The aim of this part of the work was to locate the biaxial strain in the (11-20) plane for which the mean nearest-neighbour distance of FeBC (P6_3mc) equals 1.7467 Å within a tolerance of 0.0004 Å. The calculations were carried out with PBE in VASP. Since runs are possible only at -1, -0.5, 0, +0.5 and +1 %, the answer is restricted to these values.

We began at -1 %, where the calculation yields 1.7414 Å. It is known that stretching a crystal usually moves its atoms apart. As the current result was too low, this pointed to -0.5 % as the next setting, and the run there gave 1.7440 Å. The straight line defined by the last two results crosses the target at approximately +0.02 %, so the next run was made at 0 %, the nearest available setting. It yields 1.7468 Å. The result is thus within the tolerance, and the search concluded after three runs in total.